Which strain along [100] under uniaxial stress gives Ta3NbP4 (Pm) a uniaxial stress of 1.43 GPa? We accept results within 0.20 GPa. The calculations use GPAW 26.7.0 with PBE. The available settings are -2.4, -1.2, +1.2 and +2.4 %. Runs at any other setting are not possible.

Our first calculation is at +2.4 %. It yields 1.72 GPa. The last run gives a value that is too high. The next setting follows from the fact that more stretching needs more tensile stress. It is -1.2 %, and it gives -1.85 GPa. The runs at -1.2 % and +2.4 % bracket the target. The next run is at +1.2 %, in between. The result is 1.30 GPa. The value matches 1.43 GPa within the tolerance, and no further run is needed.

The following table collects the runs described above. The first run made is at the top.

```
strain (%)  uniaxial stress (GPa)
2.4                          1.72
-1.2                        -1.85
1.2                          1.30
```